## Matching a required c-axis lattice thermal conductivity at 300 K within crystals of space group P-4m2

We calculate the c-axis lattice thermal conductivity at 300 K of 12 crystals of space group P-4m2 one by one with PBEsol in Quantum ESPRESSO 7.5 until one lands within 3.00 W/(m K) of 31.61 W/(m K).

Earlier calculations supply the Debye temperature for every candidate. The table collects these values.

```
candidate  elastic Debye temperature (K)
AlInP2                               375
AlBAs2                               477
Mg2TeS                               235
MgCdTe2                              168
Zn2TeS                               270
ScInN2                               395
ScAlN2                               604
GaAlP2                               472
Cd2TeS                               180
ZnCdSe2                              220
B2PN                                1303
AlBP2                                702
```

For crystals of space group P-4m2, earlier results link a higher Debye temperature to a higher c-axis lattice thermal conductivity at 300 K in most cases, and the search follows this trend.

The first candidate is GaAlP2, with a c-axis lattice thermal conductivity at 300 K of 42.17 W/(m K). The result exceeds the target. We move to a lower Debye temperature and take ScInN2 (395 K), which yields 37.40 W/(m K). From the last two results, a linear estimate gives a Debye temperature of about 302 K. The closest candidate left is Zn2TeS (270 K), which gives 10.56 W/(m K). The linear estimate from the last two results points to a Debye temperature near 368 K. We take AlInP2 (375 K), the nearest of those left, and get 27.55 W/(m K). After four runs, the search stops with no hit. The rule that guides it points to a Debye temperature from 375 K to 395 K, and the remaining candidates all lie outside that window. AlInP2 comes closest, with 27.55 W/(m K).